This search examines 10 crystals of space group Fm-3m that contain chlorine for a volume per atom of 27.680 Å³, with a tolerance of 0.200 Å³. Each candidate is calculated individually with r2SCAN, using VASP. For all candidates, the mean atomic mass is available in advance, as shown below.

| candidate | mean atomic mass (u) |
|---|---|
| K2CuPbCl6 | 56.16 |
| Rb2LaAgCl6 | 63.04 |
| K2AgBiCl6 | 60.77 |
| K2SnCl6 | 45.51 |
| Tl2AgBiCl6 | 93.83 |
| Cs2LaAgCl6 | 72.53 |
| K2LaAgCl6 | 53.77 |
| K2LiScCl6 | 34.28 |
| Na3YCl6 | 37.06 |
| K6MnCl8 | 38.21 |

For crystals of space group Fm-3m that contain chlorine, earlier results indicate that the volume per atom is mostly larger where the mean atomic mass is higher. This trend is used to choose the next candidate.

1. The first candidate is Tl2AgBiCl6, with a calculated volume per atom of 30.290 Å³.
2. This is too high, so a crystal with a lower mean atomic mass is taken next. The choice is Cs2LaAgCl6, with a mean atomic mass of 72.53 u, and it gives 32.980 Å³.
3. The value obtained for Cs2LaAgCl6 runs counter to the rule of thumb and lies further from the target. Other influences besides the mean atomic mass are thus at work, and the search goes on. As the result exceeds the target, the next candidate should have a lower mean atomic mass. K2LiScCl6, at 34.28 u, is chosen and yields 24.906 Å³.
4. According to a linear estimate based on the last two results, the target corresponds to a mean atomic mass of about 47.42 u. K2SnCl6, at 45.51 u, is the closest candidate remaining and gives 27.765 Å³.

It is thus the crystal that was sought, and the search ends here.